A volume per atom of 9.530 Å³, within 0.600 Å³, is the target for a search among 14 crystals that contain silicon. The calculations use PBEsol in the unnamed plane-wave code, one candidate after another.

The table lists the known mean atomic mass of every candidate.

\begin{tabular}{lr}
\hline
candidate & mean atomic mass (u) \\
\hline
Ba2SrSi6 (C2/m) & 59 \\
Mg4SiGeO8 (F-43m) & 23 \\
TaSiN2 (P3m1) & 59 \\
Ni2PdPtSi4 (Pm) & 66 \\
TiMoSi (Fmmm) & 57 \\
Si6GeC5 (P31m) & 25 \\
MgBeSi2As4 (I-4) & 49 \\
TaNbSi (P3m1) & 101 \\
CoNi2Si6 (Immm) & 38 \\
CdSiP2 (I-42d) & 51 \\
Si5PbC6 (P3m1) & 35 \\
Si2GeSnO8 (Pm) & 31 \\
Si2Ge3Sn5 (R3m) & 87 \\
HfTiSi2 (Pmc2\_1) & 71 \\
\hline
\end{tabular}

The search is guided by a trend seen in earlier results for crystals that contain silicon: where the mean atomic mass is higher, the volume per atom is mostly larger as well. The first candidate is Ni2PdPtSi4, with a volume per atom of 13.304 Å³. Since the value lies above the target, CdSiP2 is chosen next for its lower mean atomic mass of 51 u. It yields 20.907 Å³. The rule of thumb fails for CdSiP2, whose result moved away from the target. The mean atomic mass does not settle the matter alone. To lower the result, a crystal with a lower mean atomic mass is taken: Si6GeC5 (25 u). Its result is 11.721 Å³. This is too high, so the next candidate has a lower mean atomic mass: Mg4SiGeO8, at 23 u. It gives 9.759 Å³. This crystal meets the target of 9.530 Å³ within the tolerance and is the one that was looked for.